**Search over share of Te replaced by Se for a chosen volume per atom of PbTe (rock salt)**

The question is which share of Te replaced by Se brings the volume per atom of PbTe (rock salt) to 33.07 Å³, within 0.30 Å³. Each run uses r2SCAN in the unnamed plane-wave code. Available settings for runs: 0, 25, 50, 75 and 100 %, and none in between.

Run one: 50 %, with 32.32 Å³. This is below the target. To find the direction, a second run follows at 100 %, giving 29.52 Å³. The last two runs, joined by a straight line, point to about 37 %. 25 % is the closest available and gives 33.63 Å³. The target of 33.07 Å³ lies between the results for 25 % and 50 %, the two neighbouring settings, and is matched by neither within tolerance, so no setting is found. 25 % is closest, with 33.63 Å³. A linear estimate between them gives about 36 %.